We search 10 films with (0001) faces for an ionisation energy of 2.161 eV, allowing 0.200 eV. The candidates are calculated one after another with PBEsol, using VASP. The table below lists the band gap of every candidate, taken from earlier calculations.

```
candidate      crystal structure    film  band gap (eV)
Rb3Sb(0001)             P6_3/mmc  22.3 Å            0.2
Al2S3(0001)                 R-3c  10.9 Å            1.3
Li3Bi(0001)             P6_3/mmc   4.2 Å            0.9
ZnSnO3(0001)                 R-3   4.7 Å            2.5
MgTiO3(0001)                 R-3  18.5 Å            3.5
GeO2(0001)                P3_121   9.5 Å            3.5
Lu2S3(0001)                 R-3c  12.0 Å            2.1
Lu2O3(0001)                P-3m1   5.7 Å            3.3
InCu3O2(0001)               R-3m  13.1 Å            0.3
K3Sb(0001)              P6_3/mmc  10.7 Å            0.5
```

Earlier results for films with (0001) faces show that those with a larger band gap mostly have a higher ionisation energy. This guides the choice. First, InCu3O2(0001) is calculated. The result is 4.323 eV. Since the value is too high, we choose Rb3Sb(0001), whose band gap is smaller, at 0.2 eV. Its result is 2.122 eV. Its value matches the target of 2.161 eV within the tolerance, and the search stops after two runs.